The task is to find the biaxial strain in the (001) plane at which Pb6Te3SeS2 (Pmmm) has a density of 7.86 g/cm³, within 0.02 g/cm³. I use r2SCAN calculations in the unnamed code for it. The available runs cover -1.5, -0.75, 0, +0.75 and +1.5 %, with nothing in between.

The first result, at 0 %, is 7.77 g/cm³. At this point the result is too low, and stretching a crystal usually lowers its density. That points to -1.5 %, and the run there gives 7.93 g/cm³. The linear estimate from the last two runs puts the target at about -0.84 %. At -0.75 %, the closest setting I can use, the value is 7.85 g/cm³. This lies within the tolerance, so I stop the search.

I put all the runs described so far into the following table, in the order I made them.

| strain (%) | density (g/cm³) |
|---|---|
| 0 | 7.77 |
| -1.5 | 7.93 |
| -0.75 | 7.85 |